Among 8 crystals that contain germanium, we looked for one with a heat capacity at 300 K of 20.6 J/(K·mol of atoms), allowing 0.1 J/(K·mol of atoms), and evaluated the candidates one by one with PET-OMAD-S in UPET 0.3.1.

For each candidate the mean atomic mass was known beforehand, as the table shows.

| candidate | structure | mean atomic mass (u) |
|---|---|---|
| Hf4SiGe3S4 | I-42m | 90.7 |
| LiAg2Ge | Heusler | 73.8 |
| Mg8SiGe3 | Pm-3m | 36.7 |
| Hf2Ni2GeSn | P-4m2 | 111.0 |
| CdGeAs2 | I-42d | 83.7 |
| CdGeN2 | R3m | 53.3 |
| SiGe2 | I4_1/amd | 57.8 |
| Si5Ge | P3m1 | 35.5 |

Among crystals that contain germanium, a higher mean atomic mass has mostly gone with a higher heat capacity at 300 K in earlier results, and this guides which candidate to try. Starting with Mg8SiGe3, we obtain 23.6 J/(K·mol of atoms). Too high, so a lower mean atomic mass was needed next. Si5Ge, with a mean atomic mass of 35.5 u, yields 20.6 J/(K·mol of atoms). This lies within the tolerance around the target of 20.6 J/(K·mol of atoms), so this crystal is the one sought, found after two runs.